Screening crystals that contain gold for a given maximum atomic spin moment

Among 10 crystals that contain gold, the search looks for a maximum atomic spin moment of 6.7 μB, allowing 0.1 μB. Each candidate is calculated separately with PBE+U in VASP 6.6.1.

From earlier calculations, the volume per atom is known for each candidate. The values are:

```
candidate           volume per atom (Å³)
Zr2MnAu2F14 (C2/m)                  15.9
Eu4Au9Pd13 (P-6m2)                  20.6
BaGdAuSi3 (Fddd)                    23.2
Cs2GdAu7 (Cmcm)                     28.5
Na4VAuO5 (Cmcm)                     14.0
Gd3Au7Pt4 (Pnnm)                    20.7
Mn4AgAu3O12 (Im-3)                  11.2
V3MnAu4O12 (Cm)                     14.0
Na4FeAuO5 (Cmcm)                    13.7
Eu3Ni6Au2 (Im-3m)                   17.8
```

The search is guided by earlier results for crystals that contain gold, in which a larger volume per atom mostly came with a larger maximum atomic spin moment. Run 1: Cs2GdAu7, with a maximum atomic spin moment of 6.9 μB. The value is too high. The candidate BaGdAuSi3 has a smaller volume per atom, 23.2 Å³, and its result is 7.0 μB. The result for BaGdAuSi3 runs against the expected trend. The volume per atom does not fully determine the outcome. Further candidates follow. Since the value is above the target, the search moves to a smaller volume per atom. Gd3Au7Pt4, at 20.7 Å³, yields 6.9 μB. A straight line through the last two results puts the target at a volume per atom of about 15.7 Å³. Of the remaining candidates, Zr2MnAu2F14 comes nearest (15.9 Å³) and gives 4.7 μB. Fitting a straight line to the last two points places the target near a volume per atom of 20.3 Å³. Eu4Au9Pd13, with 20.6 Å³, is nearest among those left and yields 6.7 μB. With this result inside the tolerance, the crystal is identified and the search is complete after five runs.